At which strain along [110] under uniaxial stress does Ba2HfTiO6 (P4/mmm) reach a band gap of 2.38 eV, within 0.01 eV? We determine this by revPBE calculations with ABINIT. All structures come from a preceding relaxation carried out with PBEsol. No settings other than 0, +0.8, +1.6 and +2.4 % can be used for a run.

Run 1 is made at +0.8 %. Result: 2.42 eV. The value is above the target. A single run does not show the direction, so we try +2.4 % next and obtain 2.33 eV.

A straight line through the last two runs reaches the target at about +1.51 %. The nearest available setting is +1.6 %, which gives 2.37 eV. That is close enough to the target, and no further run is needed.

The table below lists every run described above, in the order in which it was made.

| strain (%) | band gap (eV) |
|---|---|
| 0.8 | 2.42 |
| 2.4 | 2.33 |
| 1.6 | 2.37 |